For 10 crystals of the CsCl type, the question is which one reaches an elastic constant C11 of 285.08 GPa within 8.00 GPa. One candidate after another is calculated with SevenNet-0, using SevenNet.

The following table lists the formation energy of each candidate, known from earlier calculations.

| candidate | formation energy (eV/atom) |
|---|---|
| MgAu | -0.619 |
| TaMo | -0.299 |
| FePd | -0.015 |
| HfRu | -0.786 |
| MnNi | -0.066 |
| LiMg | -0.053 |
| CuPd | -0.132 |
| TiRu | -0.789 |
| ZnAg | -0.053 |
| ZrRu | -0.620 |

Among crystals of the CsCl type, a higher formation energy has mostly gone with a lower elastic constant C11 in earlier results. The choice of candidate follows this. Calculation begins with FePd, which gives 126.62 GPa. This is too low, so a crystal with a lower formation energy comes next: ZrRu, whose formation energy is -0.620 eV/atom. It gives 215.21 GPa. The value is below the target. Moving to a lower formation energy, the search turns to TiRu (-0.789 eV/atom), which gives 290.26 GPa. The result matches the target of 285.08 GPa within the tolerance, so this is the crystal that was looked for.